To find the share of Zr replaced by Hf that gives ZrSiS (P4/nmm) a density of 5.006 g/cm³ (within 0.200 g/cm³), I ran UPET 0.3.1 with PET-MAD-S 1.6+D3(BJ) at several settings. The calculations can only be done at 0, 25, 50, 75 and 100 %, so those are the values to pick from.

First I tried 25 %. The result was 5.752 g/cm³.
That was above the target, and one run can't show the direction. A second run at 75 % gave 7.304 g/cm³.
A straight line through the two latest results hits the target near 1 %. The nearest setting is 0 %, and there the result was 4.994 g/cm³.
This lies within the tolerance of the target. The search took three runs.